Which biaxial strain in its plane gives NbSe2 (single layer) a mean nearest-neighbour distance of 2.5409 Å, within 0.0008 Å? Runs with GFN1-xTB in tblite 0.8.0 settle the question. Calculations are available only at the following settings: -0.75, 0, +0.75 and +1.5 %.

The first run, at 0 %, gives 2.5450 Å. It is known that stretching a crystal usually moves its atoms apart. As the value is too high, the search moves to -0.75 % and obtains 2.5407 Å. With this value inside the tolerance, the search is complete after two runs.